HSE06+D3 calculations in VASP 6.6.1 are used to identify, among 10 crystals that contain silicon, a crystal whose effective electron mass equals 0.31 mₑ within 0.03 mₑ. One candidate is calculated at a time. Below, the candidates are given with the band gap known from earlier calculations.

```
candidate,structure,band gap (eV)
SiH22C16Br6N2F2,P-1,3.6
SiF4,C2/c,10.3
SiS2,P2_1/c,4.3
InSiTe3,P-31m,1.0
SiBiTe3,R-3,1.3
SiS2,CdI2 type,2.3
SiSe2,CdI2 type,1.1
SiH3F,P2_1/c,7.6
YSiTe3,P-31m,1.5
SiH9C3Cl,P2_1/m,7.2
```

Candidates are selected on the basis that, for crystals that contain silicon, earlier results mostly link a larger band gap with a larger effective electron mass. SiH22C16Br6N2F2 is calculated first and gives 2.02 mₑ. The value exceeds the target, so a candidate with a smaller band gap is chosen. For InSiTe3 (1.0 eV), 0.29 mₑ is obtained. The target of 0.31 mₑ is thus met by this crystal, and no further candidates were examined.